At which pressure does the electronic permittivity of Sc2AlInN4 (Cm) reach 8.670, within 0.010? Calculations with PBE in the unnamed code answer this. The available settings are 0, 2.5, 5 and 10 GPa, and no others can be run.

A first run at 0 GPa gives 8.733. An end setting was tried first, and the value it gave lies above the target. The remaining candidates are therefore all on one side. 5 GPa is next and yields 8.616. By a linear estimate from the last two runs, the target lies at about 2.7 GPa. The next run uses the nearest setting, 2.5 GPa, and gives 8.671. This result is close enough to the target, so no further run is needed.